Exercise: at which pressure does the mean nearest-neighbour distance of Ba2TiTaO6 (Fm-3m) reach 2.1761 Å, within 0.0007 Å? We answer this with calculations using r2SCAN in VASP 6.6.1. A calculation is possible at 0, 1.5, 3 and 4.5 GPa, but at no other setting.

At 0 GPa, the first calculation gives 2.1912 Å. We have a value that is too high. It is known that pressure usually brings the atoms closer together. This points to 1.5 GPa as the next setting. That run gives 2.1861 Å. By a linear estimate, the target is reached at about 4.4 GPa. We take 4.5 GPa, the nearest setting. The run gives 2.1765 Å. The run at 4.5 GPa gives 2.1765 Å, within the tolerance. The answer is 4.5 GPa, found after three runs.